The question is at which pressure the volume per atom of LiFeS2O8 (C2/m) reaches 10.34 Å³, within 0.07 Å³. I answered it with PBEsol calculations in Quantum ESPRESSO 7.5. Only 0, 2, 4 and 6 GPa are available as settings for the runs.

The first run is at 0 GPa and gives 11.47 Å³.

So far the value is too high. The next setting follows from the fact that pressure lowers the volume per atom, which points to 4 GPa. Its result is 10.30 Å³.

The value is acceptably close to 10.34 Å³, so no further runs are needed.